# Setting the in-plane stress of Sr2HfRuO6 (C2/m) by varying the biaxial strain in the (001) plane

We look for the biaxial strain in the (001) plane that brings the in-plane stress of Sr2HfRuO6 (C2/m) to 2.73 GPa, allowing a tolerance of 0.50 GPa. The calculations use PBE in VASP. Since calculations could be done at -2, -1, +1 and +2 % only, the question must be answered among these values.

At -1 %, the starting point, the result is -2.60 GPa.

The value so far is too low. Since more stretching needs more tensile stress, the next setting to try is +1 %, which gives 2.50 GPa. Since this is within the tolerance of the target value, the search is complete after two runs.